## Value of the strain along [001] under uniaxial stress for a chosen minimum direct gap in Si2Ge (I-4m2)

Which strain along [001] under uniaxial stress gives Si2Ge (I-4m2) a minimum direct gap of 1.17 eV, within 0.02 eV? Runs with G0W0@PBE in VASP 6.6.1 settle the question. The crystal structures were relaxed with PBE beforehand. Calculations are available only at the following settings: -2, -1, 0, +1 and +2 %.

A first run is made at 0 %. It gives 1.08 eV. This is too low, and one run does not show which way to go. A second run at +2 % gives 1.21 eV.

A linear estimate from the last two runs points to about +1.4 %. The closest setting available is +1 %, which gives 1.16 eV. The value falls inside the tolerance around the target, 1.17 eV, and the search ends.